Which of 15 crystals that contain cadmium has a band gap of 1.023 eV, to within 0.050 eV? We calculate the band gap one candidate at a time with LDA in FLEUR. The structures used here come from an earlier relaxation with r2SCAN. Each candidate's mean atomic mass is available in advance, as listed below.

```
candidate            mean atomic mass (u)
Cd2Ag3BiO6 (C2/m)                      71
Cd4TeSe3 (P3m1)                       102
MgCdO2 (Pmmn)                          42
YCd (CsCl type)                       101
CdPbS2 (P-4m2)                         96
Cd3TeSe2 (P3m1)                       104
ZnCdTeSe (Pmm2)                        96
CdTe (rock salt)                      120
Zn2CdHgSe2S2 (P3m1)                    83
CdZnS2 (P-4m2)                         60
CdSnO3 (R32)                           56
Cd5Te3Se2 (C2/m)                      110
MgCdO2 (R-3m)                          42
Cd4SnTe5 (R-3m)                       121
Mg3CdO4 (Pm-3m)                        31
```

For crystals that contain cadmium, earlier results suggest that as the mean atomic mass rises, the band gap tends to fall. That helps in choosing which candidate to try.

1. For Cd3TeSe2, the first candidate, the band gap is 0.000 eV.
2. This is too low, so we go to a crystal with a lower mean atomic mass: MgCdO2 (Pmmn), whose mean atomic mass is 42 u. It gives 1.044 eV.

This crystal is the one we were looking for.